At which biaxial strain in the (010) plane does TaNbIn2O8 (P2) reach a minimum direct gap of 3.37 eV, within 0.01 eV? This is determined by calculations with vdW-DF2 in SIESTA. All structures had been relaxed beforehand using r2SCAN. The data set contains runs at -1.5, -0.75, 0, +0.75 and +1.5 % and at no other settings.

The first run, at 0 %, gives 3.48 eV. The value is above the target, and the direction of change is not yet known. A second run at +1.5 % gives 3.37 eV. This is within the tolerance, and the search ends.